The density of NbGaO4 (I-4m2) depends on the share of Nb replaced by Ta. We seek the setting that gives 6.4 g/cm³, within 0.1 g/cm³, using calculations with MACE-MPA-0 in MACE. Calculations are available only at the following settings: 0, 25, 50, 75 and 100 %.

Starting at 50 %, we obtain 5.9 g/cm³. The value falls short of the target, but one run does not tell us which way to proceed. We therefore try 25 %, which gives 5.4 g/cm³. Drawing a straight line through the two most recent points, we expect the target at roughly 75 %. The closest setting we can use is 75 %. It gives 6.4 g/cm³. The result therefore meets the target within the tolerance. In total, three runs were needed.

All of the runs described so far are summarised below in the order of their execution.

| share replaced (%) | density (g/cm³) |
|---|---|
| 50 | 5.9 |
| 25 | 5.4 |
| 75 | 6.4 |